# Matching a wanted volume per atom in PtSb (NiAs type) by changing the biaxial strain in the (0001) plane

For PtSb (NiAs type), I look for the biaxial strain in the (0001) plane at which the volume per atom comes to 21.42 Å³, within 0.05 Å³, using PBE in VASP 6.6.1. Keep in mind that the setup allows -2, -1, 0, +1 and +2 % and nothing else.

My first run is at +1 %. It gives 21.67 Å³. At this point the result is too high, and stretching a crystal usually gives it more volume. That points to -1 %, and the run there gives 21.19 Å³.

A straight line through the last two runs reaches the target at about 0.0 %. The nearest setting available is 0 %, and it gives 21.41 Å³. That is within the tolerance, and the search stops here.